Our aim was to tune the biaxial strain in the (001) plane until the maximum atomic spin moment of AlFeRe2 (Pmmm) came within 0.01 μB of 0.81 μB. All runs were done in GPAW 26.7.0 with PBEsol. The calculations could be done at -2.25, -1.5, -0.75 and 0 % only.

We started at 0 % and got 0.89 μB.

The value from the first run, at the extreme setting, was too high. With only one direction left to go, we moved on to -0.75 %. This run gave 0.84 μB.

The linear estimate from the last two runs is about -1.20 %. We used -1.5 %, the nearest available setting, which gives 0.81 μB.

This is close enough to 0.81 μB, and we are done after three runs.